The aim is to find a crystal among 13 films that contain silicon whose ionisation energy is 4.800 eV, accurate to 0.080 eV. Candidates are run one at a time with PBE in SIESTA.

The band gap of each candidate is already known from earlier calculations and is listed below.

| candidate | crystal structure | film | band gap (eV) |
|---|---|---|---|
| Si3N4(0001) | P6_3/m | 5.9 Å | 2.18 |
| MgSiO3(11-20) | R-3 | 7.2 Å | 3.32 |
| Si2Ge(001) | C2/m | 10.1 Å, H-capped | 1.32 |
| SiPb(10-10) | wurtzite | 3.8 Å | 0.70 |
| Si3GeSn2(010) | Cm | 6.2 Å, H-capped | 1.28 |
| SiGe5(010) | Imm2 | 18.1 Å, H-capped | 0.57 |
| SiGe(11-20) | R-3m | 7.9 Å, H-capped | 1.18 |
| LaNbSi2O8(100) | I-4m2 | 3.4 Å | 1.12 |
| ZnSiP2(11-20) | R3m | 3.8 Å | 1.48 |
| SiGe3Sn2(010) | Cm | 8.5 Å, H-capped | 1.06 |
| SiC(110) | zinc blende | 9.3 Å, H-capped | 2.05 |
| LiSiNO(100) | Pca2_1 | 5.2 Å | 3.51 |
| Si2Sn(11-20) | P3m1 | 6.2 Å, H-capped | 1.52 |

Among films that contain silicon, a larger band gap has mostly gone with a higher ionisation energy in earlier results. We use this to choose the next candidate.

1. For ZnSiP2(11-20), the first candidate, the calculated ionisation energy is 5.655 eV.
2. Since the value is too high, a crystal with a smaller band gap comes next. That is SiGe5(010), at 0.57 eV, and it yields 4.276 eV.
3. The last two results, taken on a straight line, reach the target at a band gap of approximately 0.92 eV. The candidate closest to this value is SiGe3Sn2(010) (1.06 eV), for which the result is 4.542 eV.
4. This is below the target, so we move to a crystal with a larger band gap, namely Si2Ge(001) (1.32 eV), which gives 4.846 eV.

The result meets the target of 4.800 eV, so this is the crystal we wanted.